### Determination of the biaxial strain in the (001) plane at which GaIn3Te4 (I422) attains a target mean nearest-neighbour distance

The aim is to find the biaxial strain in the (001) plane at which the mean nearest-neighbour distance of GaIn3Te4 (I422) equals 3.010 Å to within 0.001 Å. Calculations were performed with PET-MAD-S 1.6 in UPET. Calculations are available only at 0, +1.5, +3 and +4.5 %.

At 0 %, the first calculation yields 3.018 Å.

A value that is too high at the very end of the range leaves only the settings on one side to be tried, and the search accordingly moved to +3 %, where the result was 3.010 Å.

The result agrees with the target of 3.010 Å within the tolerance, so no further runs were made.